# Which of the crystals that contain cadmium reaches a chosen effective electron mass

Among 12 crystals that contain cadmium, we seek an effective electron mass of 0.409 mₑ, allowing a deviation of 0.010 mₑ. Calculations with GLLB-SC in GPAW proceed one candidate at a time. The crystal structures used here come from an earlier relaxation with PBEsol. For each candidate, the minimum direct gap is already known from previous calculations. The table collects these values.

| candidate | structure | minimum direct gap (eV) |
|---|---|---|
| ZnCdSe2 | P3m1 | 1.6 |
| Mg4ZnCdAs4 | Pm | 1.2 |
| ZnCdSeS | R3m | 2.3 |
| Cd4Pb2Te3Se3 | P3m1 | 1.2 |
| ZnCdMo2O8 | P2 | 4.0 |
| BeCdSeS | R3m | 3.4 |
| Cd5HgTe5S | Cm | 1.0 |
| ZnCdTe2 | R3m | 1.4 |
| CdPbS2 | P-4m2 | 2.5 |
| SrCdBiF | P4/nmm | 1.0 |
| MgCdSe2 | R-3m | 1.9 |
| Mg3CdO4 | Cm | 3.6 |

Earlier results for crystals that contain cadmium show that those with a larger minimum direct gap mostly have a larger effective electron mass. This guides the choice of candidates.

We begin with Mg4ZnCdAs4, which gives 0.085 mₑ.

We are below the target and move to ZnCdSe2, whose minimum direct gap of 1.6 eV is larger. This gives 0.109 mₑ.

This result is too low, so we turn to a crystal with a larger minimum direct gap: ZnCdSeS, whose minimum direct gap is 2.3 eV. It gives 0.141 mₑ.

The value lies below the target. We therefore choose CdPbS2, with a larger minimum direct gap of 2.5 eV, and obtain 0.395 mₑ.

Too low a value calls for a larger minimum direct gap. With 3.6 eV, Mg3CdO4 fits, and its calculation yields 0.406 mₑ.

The result meets the target of 0.409 mₑ, so this crystal is the one sought.